The pressure at which AlGa2In3AsN5 (P3m1) reaches a target volume per atom

We want to find the pressure at which the volume per atom of AlGa2In3AsN5 (P3m1) reaches 14.1 Å³, within 0.1 Å³. To answer this, we run calculations with PBEsol in the unnamed plane-wave code. The calculations are possible at 0, 2, 4 and 8 GPa and at no other setting.

We begin with a run at 0 GPa, which gives 15.0 Å³. The current value is too high, and pressure lowers the volume per atom. The next setting is therefore 4 GPa. It returns 14.5 Å³. From a linear estimate based on the last two runs, we expect the target near 7.2 GPa. We run at 8 GPa, the closest available setting, and obtain 14.2 Å³. Since the value is within the tolerance, the search ends.